Our task is to find, among 9 crystals of three elements, a crystal whose volume per atom equals 11.43 Å³ within 0.60 Å³. Calculations with r2SCAN+rVV10 in VASP 6.6.1 are carried out for one candidate at a time.

For all candidates, the mean atomic mass is known in advance. The values are as follows.

```
candidate  structure  mean atomic mass (u)
KNa3Br4        Pm-3m                 53.46
ZrTiSe4         P2/m                 75.83
Ge2CO2         I-4m2                 37.85
SrSn3O4           Cm                 63.47
CuBiO2          Pma2                 76.13
W3MoTe8        P-6m2                139.02
ZrTiC2          C2/m                 40.78
As2Te2Se        R-3m                 96.80
TiAl2Mo       P4/mmm                 49.45
```

Among crystals of three elements, a higher mean atomic mass has mostly gone together with a larger volume per atom in earlier results. We use this tendency to choose among the candidates.

The first calculation, for CuBiO2, yields a volume per atom of 16.29 Å³.

The value lies above the target, which points to a crystal with a lower mean atomic mass. For TiAl2Mo, with 49.45 u, the result is 15.48 Å³.

Since the value is too high, the next candidate should have a lower mean atomic mass. We choose Ge2CO2 (37.85 u), which gives 11.81 Å³.

The result matches the target of 11.43 Å³ within the tolerance, so this is the crystal we were looking for.